# The Debye temperature across crystals of space group Cm and the search for a match

Among 14 crystals of space group Cm, we look for one with a Debye temperature of 365 K, within 20 K, calculating the Debye temperature with MACE-MPA-0 in MACE for one candidate at a time.

Earlier calculations give the mean nearest-neighbour distance for every candidate, as summarised in the following table.

| candidate | mean nearest-neighbour distance (Å) |
|---|---|
| Al2Ga2InAsP4 | 2.41 |
| Zn3HgSe4 | 2.51 |
| AlGaBi2 | 2.77 |
| Ta2Nb2AsP3 | 2.53 |
| VW2Si4Ge2 | 2.58 |
| GaBi2SbTe6 | 2.91 |
| SiGePb | 2.51 |
| AlGaInAsP2 | 2.43 |
| HfSi3Ge2C2 | 2.06 |
| Si5GeSnC5 | 1.97 |
| Y2TaSbO8 | 2.02 |
| Zr3Hf3N4O6 | 2.09 |
| Al5GaP3N3 | 2.07 |
| MnCo2Ni4PtB8 | 1.95 |

Among crystals of space group Cm, a larger mean nearest-neighbour distance has mostly gone together with a lower Debye temperature in earlier results. This trend guides which candidate we try next.

The search starts with MnCo2Ni4PtB8, which gives 526 K. To bring the result down, we pick a crystal with a larger mean nearest-neighbour distance, namely Al2Ga2InAsP4 (2.41 Å), and obtain 383 K. With 383 K, Al2Ga2InAsP4 lies close enough to 365 K, and the search ends after two runs.